For Ni (fcc), we look for the share of Ni replaced by Cu at which the volume per atom comes to 11.458 Å³, allowing 0.060 Å³ either way. We use MACE-MPA-0 in MACE for each calculation. Only the settings 0, 25, 50, 75 and 100 % can be used for the runs, so we have to pick from this list.

At 25 %, the first calculation gives 11.188 Å³. Since the value is too low and we do not yet know which way to go, we add a run at 75 %, which gives 11.717 Å³. The linear estimate from the last two runs is about 51 %. The closest setting we can use is 50 %, which gives 11.466 Å³. That is close enough to the target of 11.458 Å³, so the search stops here after three runs.